The aim was to find the biaxial strain in the (100) plane at which the band gap of SiO2 (I4_1/amd) reached 6.0 eV, within 0.1 eV. Each run was a PBEsol calculation in VASP. No runs were possible at settings other than 0, +1.5, +3 and +4.5 %.

The search began at +1.5 %, which gave 5.7 eV. The value fell short of the target, and one run alone gave no direction. A run at +3 % followed and gave 5.4 eV. The straight line through the two latest points met the target at about 0.0 %. At 0 %, the nearest available setting, the result was 6.0 eV. Since this lay within the tolerance, the search was complete.